Here the question is which crystal among 10 crystals with the hcp structure reaches an electron–phonon coupling constant of 0.605, within 0.010. We calculate the electron–phonon coupling constant candidate by candidate with PBEsol in ABINIT.

For every candidate the Drude plasma energy is known from earlier calculations, and the table below summarises these values.

| candidate | Drude plasma energy (eV) |
|---|---|
| Os | 8.588 |
| Y | 4.147 |
| Ti | 3.927 |
| Zr | 4.143 |
| Re | 7.745 |
| Hf | 4.248 |
| Li | 6.518 |
| Sc | 3.944 |
| Al | 12.776 |
| Mg | 7.764 |

We can guide the search with a trend seen in earlier results for crystals with the hcp structure: where the Drude plasma energy is higher, the electron–phonon coupling constant is mostly smaller.

1. We start with Os, whose electron–phonon coupling constant comes out as 0.401.
2. The result lies below the target. Following the rule of thumb, we pick a crystal whose Drude plasma energy is lower, namely Hf (4.248 eV), and obtain 0.422.
3. Too low. A crystal with a lower Drude plasma energy should bring us closer, so we try Ti with 3.927 eV, which gives 0.599.

This matches the target of 0.605, so the search stops after three runs.